# Setting biaxial strain in the (100) plane so that InCuBr4 (C2/m) has the wanted in-plane stress

Which biaxial strain in the (100) plane gives InCuBr4 (C2/m) an in-plane stress of 1.6 GPa, within 0.2 GPa? Each run is a PET-MAD-S 1.6+D3(BJ) calculation in UPET. Only the settings -2.4, -1.2, +1.2 and +2.4 % are open for runs.

First run at -2.4 %: -1.9 GPa. So far the result is too low. Because more stretching needs more tensile stress, the search moves to -1.2 %. The result there is -0.9 GPa. Continuing in the same direction to +2.4 % gives 1.6 GPa. This meets the target within the tolerance, and no further runs are needed.

The table gives every run in the order it was carried out.

| strain (%) | in-plane stress (GPa) |
|---|---|
| -2.4 | -1.9 |
| -1.2 | -0.9 |
| 2.4 | 1.6 |